### Search among crystals of space group R3m that contain bromine for a target minimum direct gap

Target: a minimum direct gap of 0.98 eV (within 0.07 eV) among 11 crystals of space group R3m that contain bromine. Candidates are calculated one at a time with PBEsol using Quantum ESPRESSO. Earlier calculations provide the formation energy for all candidates, as shown here.

| candidate | formation energy (eV/atom) |
|---|---|
| CuAgBr2 | −0.3352 |
| BaSrBrN | −1.3902 |
| NaAgIBr | −0.9338 |
| BaCaBr2F2 | −3.0100 |
| Li2Ag2BrCl3 | −1.1004 |
| Ag2IBr | −0.3610 |
| NaAgBrF | −1.3695 |
| KLaBrN | −1.4244 |
| Rb2SI3Br3 | −0.9028 |
| NaAgBrCl | −1.0715 |
| HgPbAsBr | −0.1537 |

The candidates are crystals of space group R3m that contain bromine. Earlier results for crystals of space group R3m that contain bromine indicate that a higher formation energy mostly comes with a smaller minimum direct gap, and this guides which candidate is tried.

The search begins with BaCaBr2F2, whose minimum direct gap comes out at 4.68 eV.

Too high: the search moves to a higher formation energy, choosing Ag2IBr (−0.3610 eV/atom). The result is 0.88 eV.

The result falls short of the target. Next is Rb2SI3Br3, whose formation energy is lower at −0.9028 eV/atom, and it gives 0.94 eV.

Target reached: Rb2SI3Br3 gives 0.94 eV, after three runs in total.